## Target effective electron mass: a search among crystals of space group C2

Which of the 8 crystals of space group C2 has an effective electron mass of 0.51 mₑ, to within 0.02 mₑ? The effective electron mass is calculated for one candidate at a time with PBEsol in VASP. For reference, the table below lists the band gap of every candidate, taken from earlier calculations.

| candidate | band gap (eV) |
|---|---|
| Si2Se3S | 2.307 |
| LuYTa2O8 | 3.924 |
| Ge2Se3S | 1.446 |
| AlIn3Hg2Te8 | 0.608 |
| ZnGa2Te2Se2 | 0.801 |
| MgAlInTe2S2 | 1.489 |
| Al3InHg2Se8 | 1.233 |
| Sn2Se3S | 1.148 |

The choice of candidate is guided by earlier results for crystals of space group C2: in these, the band gap and effective electron mass mostly rise together, so a larger band gap points to a larger effective electron mass.

For the first candidate, AlIn3Hg2Te8, the result is 0.07 mₑ. Since the value is too low, MgAlInTe2S2 is tried next because of its larger band gap of 1.489 eV. Its result is 0.24 mₑ. Too low. The next choice is Si2Se3S, whose band gap of 2.307 eV is larger, and it yields 0.47 mₑ. As the value falls short of the target, a crystal with a larger band gap is chosen next. This is LuYTa2O8, at 3.924 eV, and the result is 1.45 mₑ. After four runs, the workflow stops without finding a suitable crystal. The rule that guided the search, taken together with the values obtained, places the required band gap between 2.307 eV and 3.924 eV. No untried candidate lies within that interval. The nearest value came from Si2Se3S, with 0.47 mₑ.